# Searching crystals that contain ruthenium for a wanted density

Here the search runs over crystals, not settings: 14 crystals that contain ruthenium, each calculated in turn with SevenNet-l3i5 in SevenNet, until one has a density of 12.420 g/cm³ within 0.300 g/cm³. For guidance we use the mean atomic mass, which is known for all candidates:

```
candidate             mean atomic mass (u)
Co2NiRuSi8 (R3m)                        42
CoRuSi2 (P4/mmm)                        54
CoNiRuSi6 (P3m1)                        43
ZrHfRu2O8 (C222)                        50
SrCaRu2O6 (Imm2)                        43
Ru2SiP (Pmc2_1)                         65
RuWSi3Ge (P4mm)                         74
CoRu (R-3m)                             80
Pd2IrRuGe2 (P-6m2)                     109
Ni3Pd2RuSi3 (Amm2)                      64
Ni2RuSn (Heusler)                       84
PtRu3 (R-3m)                           125
RuWCN (Pmm2)                            78
BaRu2PbO6 (P4_2/mcm)                    64
```

Earlier results for crystals that contain ruthenium show that those with a higher mean atomic mass mostly have a higher density. We use this to guide the choice.

The first candidate is CoNiRuSi6, with a density of 5.236 g/cm³. Too low. We pick a crystal with a higher mean atomic mass, Pd2IrRuGe2 (109 u), and get 12.216 g/cm³. That is close enough to the target of 12.420 g/cm³, so this crystal is the answer.